The question is which of 17 films with (010) faces that contain sulfur has an ionisation energy of 5.04 eV, within 0.05 eV. The ionisation energy is calculated for one candidate at a time with PBEsol in GPAW.

The mean nearest-neighbour distance of each candidate is known from earlier calculations and is listed below.

```json
[
  {"candidate": "NaLiS2(010)", "crystal structure": "C2/m", "film": "4.6 Å", "mean nearest-neighbour distance (Å)": 2.38},
  {"candidate": "Ge5Te2Se2S(010)", "crystal structure": "Cm", "film": "8.0 Å", "mean nearest-neighbour distance (Å)": 2.60},
  {"candidate": "MnCd2S3(010)", "crystal structure": "Imm2", "film": "12.1 Å", "mean nearest-neighbour distance (Å)": 2.41},
  {"candidate": "AlGaS3(010)", "crystal structure": "C2/m", "film": "7.2 Å", "mean nearest-neighbour distance (Å)": 2.26},
  {"candidate": "NaBiS2(010)", "crystal structure": "Fdd2", "film": "8.7 Å", "mean nearest-neighbour distance (Å)": 2.67},
  {"candidate": "Li3AuS2(010)", "crystal structure": "Ibam", "film": "16.9 Å", "mean nearest-neighbour distance (Å)": 2.39},
  {"candidate": "Ge2TeS(010)", "crystal structure": "Cm", "film": "11.9 Å", "mean nearest-neighbour distance (Å)": 2.54},
  {"candidate": "Cu2GeS3(010)", "crystal structure": "Cc", "film": "11.1 Å", "mean nearest-neighbour distance (Å)": 2.24},
  {"candidate": "ZnCd2SeS2(010)", "crystal structure": "Imm2", "film": "12.1 Å", "mean nearest-neighbour distance (Å)": 2.39},
  {"candidate": "Ge3Te2S(010)", "crystal structure": "Cm", "film": "4.0 Å", "mean nearest-neighbour distance (Å)": 2.59},
  {"candidate": "Zn2SeS(010)", "crystal structure": "Cm", "film": "3.9 Å", "mean nearest-neighbour distance (Å)": 2.27},
  {"candidate": "AgBi2S3Cl(010)", "crystal structure": "P2_1/m", "film": "6.0 Å", "mean nearest-neighbour distance (Å)": 2.53},
  {"candidate": "GaInS3(010)", "crystal structure": "Cc", "film": "10.0 Å", "mean nearest-neighbour distance (Å)": 2.29},
  {"candidate": "Cu2SnS3(010)", "crystal structure": "Cc", "film": "17.2 Å", "mean nearest-neighbour distance (Å)": 2.29},
  {"candidate": "PdS2(010)", "crystal structure": "Pbca", "film": "5.6 Å", "mean nearest-neighbour distance (Å)": 2.16},
  {"candidate": "Pb6SeS5(010)", "crystal structure": "C2/m", "film": "12.6 Å", "mean nearest-neighbour distance (Å)": 2.76},
  {"candidate": "NaBS2(010)", "crystal structure": "P2_1/c", "film": "8.2 Å", "mean nearest-neighbour distance (Å)": 1.99}
]
```

The choice of the next candidate is guided by earlier results for films with (010) faces that contain sulfur, in which a larger mean nearest-neighbour distance is mostly accompanied by a lower ionisation energy.

For Zn2SeS(010), the first candidate, the result is 6.15 eV. Since the value exceeds the target, the next candidate should have a larger mean nearest-neighbour distance. The calculation for Pb6SeS5(010), whose mean nearest-neighbour distance is 2.76 Å, gives 4.51 eV. A linear estimate through the last two points indicates a mean nearest-neighbour distance of about 2.60 Å for the target. The remaining candidate nearest to this is Ge5Te2Se2S(010), at 2.60 Å, which gives 4.79 eV. The straight line defined by the two most recent results reaches the target at a mean nearest-neighbour distance near 2.46 Å. Accordingly, MnCd2S3(010) is calculated next, its mean nearest-neighbour distance of 2.41 Å being the closest among those left. The result is 5.03 eV. With this result inside the tolerance, the search identifies this crystal as the one sought.